Which thickness of a film with (100) faces gives OsO2 (rutile) a mean nearest-neighbour distance of 1.9522 Å, within 0.0008 Å? Runs with MACE-MPA-0 in MACE 0.3.16 are carried out until this is settled. Runs are available at 4.5, 6.7, 8.9 and 11.2 Å and at no other settings.

The first run, at 4.5 Å, gives 1.9358 Å. An extreme setting was tried first. Its result falls short of the target, which leaves settings on one side only. Next: 8.9 Å, with 1.9484 Å.

The last step went in the right direction but not far enough, so the next run is made further on, at 11.2 Å. It gives 1.9525 Å. This agrees with the target of 1.9522 Å within the tolerance, which concludes the search after three runs.

A complete list of the runs, given in the order in which they were performed, appears in the table below.

| thickness (Å) | mean nearest-neighbour distance (Å) |
|---|---|
| 4.5 | 1.9358 |
| 8.9 | 1.9484 |
| 11.2 | 1.9525 |